## Finding the pressure that gives LaFeO3 (cubic perovskite) a target volume per atom

At which pressure does the volume per atom of LaFeO3 (cubic perovskite) come to 11.223 Å³, within 0.020 Å³? We answer this with PBE calculations in GPAW. Runs are available at 0, 2, 4 and 6 GPa and at no other setting.

We start at 0 GPa and obtain 11.682 Å³.

The value so far is too high. Since pressure lowers the volume per atom, the search moves to 2 GPa, which gives 11.545 Å³.

From the last two runs, a linear estimate puts the target at about 6.7 GPa. The run at 6 GPa, the nearest available setting, returns 11.229 Å³.

This is within the tolerance, so the search ends.